### Finding the strain along [111] under uniaxial stress that gives AlNi3 (Cu3Au type) the wanted volume per atom

I want to know at which strain along [111] under uniaxial stress the volume per atom of AlNi3 (Cu3Au type) comes to 10.946 Å³, within 0.010 Å³. To find out, I run PBEsol calculations in the unnamed code. I can only run the calculation at the following settings: -1.6, -0.8, 0, +0.8 and +1.6 %.

The first run, at +1.6 %, gives 10.999 Å³. My result is too high at this point. Since stretching a crystal usually gives it more volume, the next setting should be +0.8 %. It gives 10.947 Å³. This result lies within the tolerance of the target value, so no further run is needed.